From a set of 12 crystals of space group P3m1, a crystal with a density of states near the Fermi level of 0.65 states/eV per atom is sought, with a tolerance of 0.02 states/eV per atom. The density of states near the Fermi level is computed for one candidate at a time using LDA in GPAW 26.7.0 with local orbitals. The crystal structures used in these calculations had previously been relaxed with rev-vdW-DF2. The known values of mean atomic mass for the candidates are given below.

\begin{tabular}{lr}
\hline
candidate & mean atomic mass (u) \\
\hline
ScGe2SbO5 & 43.6 \\
MoSnTe3Se & 112.7 \\
TiVPtSe6 & 85.3 \\
ScGaGe2Te5 & 99.8 \\
NbReTe4 & 131.6 \\
VSnSe2S2 & 65.3 \\
ReSnTe3Se & 127.8 \\
ZrVPtSe6 & 90.1 \\
HfVPtSe6 & 99.8 \\
Si3Ge2Sn2C3 & 50.3 \\
WSnTe3Se & 127.4 \\
ScGe2AsO5 & 38.3 \\
\hline
\end{tabular}

In earlier results for crystals of space group P3m1, those with a higher mean atomic mass have mostly shown a higher density of states near the Fermi level. The search makes use of this relation when selecting candidates. ScGe2AsO5 is taken as the first candidate. The calculated density of states near the Fermi level is 0.30 states/eV per atom. Being below the target, this result points to a crystal with a higher mean atomic mass. MoSnTe3Se, whose mean atomic mass is 112.7 u, gives 0.38 states/eV per atom. Since the result falls short of the target, the next candidate should have a higher mean atomic mass. NbReTe4, at 131.6 u, is selected and yields 0.79 states/eV per atom. A straight line through the last two results places the target at a mean atomic mass of about 125.1 u. Of the remaining candidates, WSnTe3Se comes closest, at 127.4 u, and gives 0.39 states/eV per atom. The value lies below the target. The search therefore moves to ReSnTe3Se, whose mean atomic mass of 127.8 u is higher, and obtains 0.66 states/eV per atom. The value agrees with the target of 0.65 states/eV per atom within the tolerance, so this crystal is the one being looked for.